The aim is to find, among 15 crystals that contain silicon, one with a minimum direct gap of 3.37 eV (tolerance 0.20 eV). Candidates are calculated one by one using PBEsol in VASP. The crystal structures had been relaxed beforehand with PBE, not with the method used for these calculations.

The mean atomic mass of each candidate is already known and is listed below.

| candidate | structure | mean atomic mass (u) |
|---|---|---|
| ZnCdSiO4 | Pmma | 39 |
| HfSiO4 | Cmmm | 45 |
| Si2GeSnO8 | C2 | 31 |
| Hf2SiSnO8 | I-4m2 | 53 |
| SiGe | wurtzite | 50 |
| Si3N4 | P6_3/m | 20 |
| Si13Ge3 | Pm | 36 |
| ZrHfSi2O8 | Pmmm | 38 |
| ZnCdSi2O6 | R3 | 33 |
| SiGe | Cm | 50 |
| Zr3Si3N8 | Imm2 | 34 |
| Li2SiO3 | Cmc2_1 | 15 |
| HgSiO3 | C2/m | 55 |
| Zr3SiO8 | P-4m2 | 36 |
| SiC | P-6m2 | 20 |

Among crystals that contain silicon, a higher mean atomic mass has mostly gone with a smaller minimum direct gap in earlier results. The search used this as a guide.

A first calculation for SiGe (wurtzite) returns 0.29 eV. To bring the value up, a candidate with a lower mean atomic mass is needed. Si3N4, whose mean atomic mass is 20 u, gives 4.31 eV. Taking the last two results as points on a straight line places the target at a mean atomic mass near 27 u. With 31 u, Si2GeSnO8 is the nearest remaining candidate. It gives 3.26 eV. The result lies within the tolerance, which makes this the crystal being looked for.